Our target is a maximum zone-centre phonon frequency without LO shift of 270 cm⁻¹, with a tolerance of 20 cm⁻¹. The candidates are 13 crystals of two elements. We compute their maximum zone-centre phonon frequencies without LO shift one by one with MACE-MPA-0 in MACE. For each candidate, the mean nearest-neighbour distance is known from earlier work. We list them here.

| candidate | structure | mean nearest-neighbour distance (Å) |
|---|---|---|
| Fe3Cu5 | P4mm | 2.5360 |
| CuPt2 | I4/mmm | 2.6761 |
| Zr8O13 | R-3 | 2.0944 |
| NbGe2 | Fddd | 2.6790 |
| Ge5Sn7 | P3m1 | 2.6558 |
| Co3Ag | I4/mmm | 2.6181 |
| SrS2 | Immm | 2.4432 |
| YB2 | P6/mmm | 2.1586 |
| HgS | zinc blende | 2.6025 |
| CoNi3 | Cu3Au type | 2.4929 |
| NbMo3 | P2/m | 2.7513 |
| Fe2Pb | P6_3/mmc | 2.6479 |
| ScCu | CsCl type | 2.8243 |

We can use a trend found in earlier results for crystals of two elements. In these crystals, the maximum zone-centre phonon frequency without LO shift is mostly lower where the mean nearest-neighbour distance is larger. That guides our choice.

We start with Co3Ag. The calculation gives 224 cm⁻¹.

We are below the target. We therefore move to a smaller mean nearest-neighbour distance. The candidate Fe3Cu5 has 2.5360 Å and gives 216 cm⁻¹.

For Fe3Cu5, the value went the wrong way. So the mean nearest-neighbour distance does not fully determine the outcome. The search goes on. We are below the target. We therefore move to a smaller mean nearest-neighbour distance. The candidate SrS2 has 2.4432 Å and gives 440 cm⁻¹.

A linear estimate from the last two results suggests a mean nearest-neighbour distance of about 2.5136 Å. Among those left, CoNi3 is nearest, at 2.4929 Å. Its result is 261 cm⁻¹.

This is within the tolerance. So this crystal is the one we were looking for.